## Matching a desired formation energy within a set of crystals of space group P-3m1

We wish to identify which of 11 crystals of space group P-3m1 comes within 0.10 eV/atom of a formation energy of -2.82 eV/atom. Each candidate is calculated separately in VASP with PBE.

Before we begin, it is helpful to see the mean nearest-neighbour distance of each candidate. The values in the table come from earlier calculations.

```
candidate     mean nearest-neighbour distance (Å)
Ba2SrNb3O9                                 2.2203
Sr2MgNb2PbO9                               2.1477
SrMg2As2                                   2.7989
MgCd2Ag3                                   2.8961
Ge2PbS3                                    2.7793
ZrNb5N6                                    2.2154
SiGe3                                      2.4477
Li2ScAlO4                                  1.8388
NbAl2Ru3                                   2.6213
SrCd2Sb2                                   3.0152
NiPd2Si6                                   2.4226
```

For crystals of space group P-3m1, earlier results suggest a simple rule: where the mean nearest-neighbour distance is larger, the formation energy is mostly higher as well. We let this rule guide the search. A first calculation is made for SrCd2Sb2. The result is -0.51 eV/atom. The result exceeds the target. Following the rule of thumb, we move to a smaller mean nearest-neighbour distance and calculate Ba2SrNb3O9, whose mean nearest-neighbour distance is 2.2203 Å. The result is -2.85 eV/atom. With this result we have found the crystal we were looking for, and no further candidates need to be examined.